Which of 9 crystals of 5 elements has a bulk modulus of 26.7 GPa within 5.0 GPa is determined by PET-OMAD-S calculations in UPET 0.3.1, one candidate at a time. The volume per atom of each candidate is known from earlier calculations:

| candidate | structure | volume per atom (Å³) |
|---|---|---|
| Sn2Pb2P2BrCl | P2/m | 26.782 |
| AlIn4SbAsP3 | P1 | 26.309 |
| TaV2WCN3 | P3m1 | 9.527 |
| HfSi2Ge2SnN8 | P1 | 11.664 |
| Mg4Cd4TeSe3S4 | Imm2 | 26.028 |
| Al2Ga2In4Sb3As5 | Pm | 27.766 |
| Mg2Cd2HgSe4S | Pm | 26.719 |
| Ga3In3Sb2AsP3 | Cm | 25.788 |
| AgAu3Hg4Te4I4 | Pm | 32.876 |

Among crystals of 5 elements, a larger volume per atom has mostly gone with a lower bulk modulus in earlier results. The search uses this as a guide. The bulk modulus of AlIn4SbAsP3, the first candidate, comes out as 59.4 GPa. The result is too high. Next is Al2Ga2In4Sb3As5, whose volume per atom is larger (27.766 Å³), giving 51.6 GPa. By a straight line through the two latest results, the target lies near a volume per atom of 32.417 Å³. AgAu3Hg4Te4I4, at 32.876 Å³, is nearest and gives 26.1 GPa. The result meets the target of 26.7 GPa within tolerance, and the search ends with this crystal after three runs.